Which thickness of a film with (001) faces gives Hg (bcc) the wanted ionisation energy

Runs with PBE in CP2K are used to locate the thickness of a film with (001) faces at which the ionisation energy of Hg (bcc) equals 5.48 eV, within 0.01 eV. Settings that can be run are limited to 3.8, 5.7, 7.6 and 9.4 Å.

The first calculation, at 9.4 Å, yields 5.06 eV.
The starting setting was the end of the available range, and its value was too low. The search can move in one direction only. Next: 7.6 Å, giving 5.27 eV.
Same direction, further: run at 5.7 Å, giving 5.48 eV.
That meets the target 5.48 eV within tolerance. Search stopped after three runs.